Which of 10 crystals that contain lithium has a formation energy of -2.06 eV/atom within 0.07 eV/atom? Formation energy is calculated one candidate at a time with PBE in VASP 6.6.1. Earlier calculations give the volume per atom of each candidate:

```
candidate,volume per atom (Å³)
Li2CrO3 (C2/c),10.2
Li2NiP2O7 (Imma),12.4
LiCuBr2 (P4/mmm),20.2
Li2Se3C (P6_3/mcm),19.2
Li2AlAg (F-43m),15.7
Li6TeC (P-6m2),15.5
LiScZn2O4 (P4/mmm),11.2
Li5TaS5 (C2/m),18.3
Li4AgF5 (I4/mmm),11.1
Li2Zn2GaSb (Pm),18.7
```

Among crystals that contain lithium, those with a larger volume per atom have mostly had a higher formation energy in earlier results, which guides the search.

Li2AlAg first. Its formation energy comes out as -0.26 eV/atom. The value is above the target, so the next candidate has a smaller volume per atom. This is Li2CrO3 (10.2 Å³), which gives -2.09 eV/atom. This crystal is the one looked for, and the search ends here.